The question is which of 11 crystals that contain manganese has a density of 8.10 g/cm³, within 0.20 g/cm³. The density is calculated for one candidate at a time, with PBEsol in Quantum ESPRESSO 7.5.

We know the mean atomic mass of each candidate in advance. The table shows these values.

```
candidate   structure  mean atomic mass (u)
MnFe2Co          Cmmm                    56
CsMn2P2        I4/mmm                    61
Mn2NiAgSb2        R3m                    87
MnFe2Co2         C2/m                    57
Mn2NiPdSb2        R3m                    86
Mn2P            P-62m                    47
NaLiMn2O4        Pmm2                    25
Li2MgMnPd4       R-3m                    65
Mn2ZnNi4Si       R-3m                    55
Li2MnO2F           Cc                    20
V2MnCoO7           C2                    30
```

Earlier results for crystals that contain manganese show a pattern. Those with a higher mean atomic mass mostly have a higher density. This guides our choice among them.

First, V2MnCoO7 is calculated. Its density is 4.23 g/cm³. The value lies below the target. So the next candidate should have a higher mean atomic mass. We take Li2MgMnPd4, whose mean atomic mass is 65 u. The result is 7.75 g/cm³. This is below the target. A higher mean atomic mass should help. Mn2NiPdSb2 has a mean atomic mass of 86 u, and its result is 8.08 g/cm³. With 8.08 g/cm³, Mn2NiPdSb2 lies within the tolerance. The search ends after three runs.